# Setting the density of Pb3SeS2 (Immm) through the pressure

At what pressure does the density of Pb3SeS2 (Immm) come to 8.04 g/cm³, within 0.05 g/cm³? The runs below, done with MACE-MPA-0 in MACE, answer this. I should say that runs are possible at 0, 2, 4, 6 and 8 GPa and at nothing in between.

The first setting tried was 6 GPa, and it gave 8.27 g/cm³. The value so far is too high. Since pressure raises the density, the next setting belongs on the side that corrects this, so I tried 4 GPa, which gives 8.04 g/cm³. This result is close enough to 8.04 g/cm³, so no further runs are needed. The search took two runs in total.